**Finding the pressure that gives H2C3S2 (P2_1/c) a chosen density**

We want to find the pressure at which H2C3S2 (P2_1/c) has a density of 2.13 g/cm³, give or take 0.03 g/cm³. To get there we run r2SCAN+D3(BJ) calculations in the unnamed code. Keep in mind that runs are possible only at 0, 2, 4, 6 and 8 GPa, and at no other setting.

The first run is at 0 GPa, and it gives 1.79 g/cm³.

The result is too low. It helps to recall that pressure raises the density. Following that, we try 4 GPa, which gives 2.12 g/cm³. That falls within the tolerance, so we are done.